Let's find, for Os2Si3 (Pbcn), the biaxial strain in the (001) plane at which the density is 10.733 g/cm³, allowing 0.030 g/cm³ either way. The calculations are done with PET-MAD-S 1.6 in UPET 0.3.1. The runs available to us cover -1.5, 0, +1.5 and +3 %, and nothing in between.

Starting with 0 %, the result is 10.973 g/cm³.

With the value too high, and given that stretching a crystal usually lowers its density, the next setting to try is +1.5 %. It gives 10.739 g/cm³. So we are within the tolerance of the target and can stop here.